## Strain along [110] under uniaxial stress as a means of fixing the density of MgSnTeSe (P4/mmm)

This experiment determines, with LDA in CP2K 2026.2, the strain along [110] under uniaxial stress at which MgSnTeSe (P4/mmm) has a density within 0.006 g/cm³ of 5.577 g/cm³. Only the settings -1.5, -0.75, 0, +0.75 and +1.5 % are available for the calculations.

Run 1, at +0.75 %, gives 5.594 g/cm³. At this stage the result is too high, and stretching a crystal usually lowers its density. Setting +1.5 % is therefore run next. It gives 5.565 g/cm³. The target of 5.577 g/cm³ falls between the results for +0.75 % and +1.5 %, which are neighbouring settings, and no available setting lies between them. Both results miss the tolerance. The better of the two is +1.5 %, with 5.565 g/cm³, and a straight-line estimate puts the target at about +1.19 %.